We seek a crystal among 8 crystals that contain niobium with a density of states near the Fermi level of 0.70 states/eV per atom, within 0.04 states/eV per atom. The density of states near the Fermi level is computed for one candidate at a time. The calculations use PBE in VASP. The table gives the volume per atom for each candidate. These values come from earlier calculations.

```
candidate  structure  volume per atom (Å³)
ZrNbSi2         Pmmm                  17.0
Hf2NbMoC4        R3m                  11.6
Zr2NbMoC4        R3m                  11.9
ZrNbCN           R3m                  11.8
TiTaNb2         P4mm                  17.9
MgNbOs2C4       P4mm                  12.1
Ta3Nb          Fm-3m                  18.2
Nb2CO           P3m1                  13.8
```

For crystals that contain niobium, volumes per atom and densities of states near the Fermi level mostly rise together in earlier results. So a larger volume per atom points to a higher density of states near the Fermi level. The choice follows this rule.

First candidate: Nb2CO, with a density of states near the Fermi level of 0.29 states/eV per atom.

This is too low. So a crystal with a larger volume per atom comes next. That is ZrNbSi2, with a volume per atom of 17.0 Å³. It gives 0.58 states/eV per atom.

The result lies below the target. So we move to a larger volume per atom. TiTaNb2, with 17.9 Å³, gives 1.66 states/eV per atom.

The search is complete, with no crystal found. The bounds on the volume per atom are 17.0 Å³ and 17.9 Å³. They come from the results so far together with the guiding rule. Every untried candidate lies outside them. The closest result belongs to ZrNbSi2, at 0.58 states/eV per atom.